From 10 crystals that contain antimony, a crystal with a formation energy of −0.4339 eV/atom, within 0.0800 eV/atom, was sought. Each candidate was calculated individually with r2SCAN in the unnamed code.

The following table gives the mean atomic mass of each candidate, which was available beforehand.

| candidate | mean atomic mass (u) |
|---|---|
| AlSbAs2 (P-4m2) | 74.65 |
| InAu12Sb3 (Fmm2) | 177.73 |
| GeSb (Pmna) | 97.19 |
| LaSbO4 (Cmc2_1) | 54.11 |
| Al3Sb2As (Imm2) | 66.56 |
| Ga2InAuSb4 (Pmm2) | 117.28 |
| Ga4SbP3 (P-43m) | 61.70 |
| NbSb2O6 (Pbca) | 48.05 |
| GaIn4Sb5 (I-4m2) | 113.78 |
| Al2GaSb2As (P3m1) | 73.69 |

The choice was guided by earlier results for crystals that contain antimony, in which a higher mean atomic mass mostly went with a higher formation energy.

The initial candidate, NbSb2O6, gave a formation energy of −1.8667 eV/atom. The next candidate, GaIn4Sb5, was chosen for its higher mean atomic mass of 113.78 u, because the previous value was too low. It gave −0.2238 eV/atom. According to a linear estimate, the target corresponded to a mean atomic mass of about 105.37 u. The next candidate was GeSb (97.19 u), which gave 0.3351 eV/atom. The result for GeSb moved away from the target, against the rule of thumb, so the mean atomic mass did not determine the outcome by itself. The search continued. Since the value exceeded the target, the next candidate had a lower mean atomic mass. This was Al3Sb2As (66.56 u), which gave −0.3700 eV/atom. This crystal was therefore the one sought, and the search ended.